# Adjusting pressure to reach a target volume per atom for Au5Sn (R32)

The task is to find the pressure at which Au5Sn (R32) has a volume per atom of 16.8 Å³, to within 0.1 Å³. I use r2SCAN in the unnamed code for the runs. Runs are possible at 0, 5, 10, 15 and 20 GPa, and at no settings outside this list.

Starting at 0 GPa, I get 18.4 Å³.

At this point the result was too high. It is known that pressure lowers the volume per atom, so the next run used 5 GPa and gave 17.8 Å³.

A linear estimate from the last two runs puts the target near 13.3 GPa, so I run at 15 GPa, the closest setting available. It gives 16.8 Å³.

With that, the target is met and no further runs are needed.